Calculations with MACE-MPA-0 in MACE are used to find the biaxial strain in the (100) plane for which Al4CoNi3 (Pmmm) attains a mean nearest-neighbour distance of 2.479 Å, to within 0.001 Å. The settings considered here are restricted to -1, 0, +1 and +2 %.

Starting at 0 %, the calculation gives 2.483 Å. It is known that stretching a crystal usually moves its atoms apart. With the current value too high, the calculation was therefore repeated at -1 %, which yielded 2.478 Å. The target is thus reached within the tolerance, and the search was completed after two runs. An exact value of 2.479 Å would correspond, by interpolation between the runs, to roughly -0.80 %.